This section seeks the share of Cd replaced by Mn for which CdTe (zinc blende) attains a maximum zone-centre vibration frequency of 178.2 cm⁻¹, allowing a deviation of 1.0 cm⁻¹. The maximum zone-centre vibration frequency is calculated with PET-OMat-S using UPET. Runs were possible at 0, 25, 50, 75 and 100 % only, and the discussion below is confined to these settings.

The first calculation, at 100 %, gives 187.8 cm⁻¹. With the initial run placed at the end of the range and its result lying above the target, every remaining candidate setting lies on a single side. Of these, 75 % is taken next, and it gives 182.7 cm⁻¹. Drawing a straight line through the two most recent results, the target would be met at approximately 53 %. The calculation is therefore made at 50 %, the nearest available setting, and gives 178.4 cm⁻¹. The result agrees with the target of 178.2 cm⁻¹ to within the tolerance, so no further runs are required.

In summary, the complete sequence of runs is set out in the following table.

| share replaced (%) | max. vibration at Γ (cm⁻¹) |
|---|---|
| 100 | 187.8 |
| 75 | 182.7 |
| 50 | 178.4 |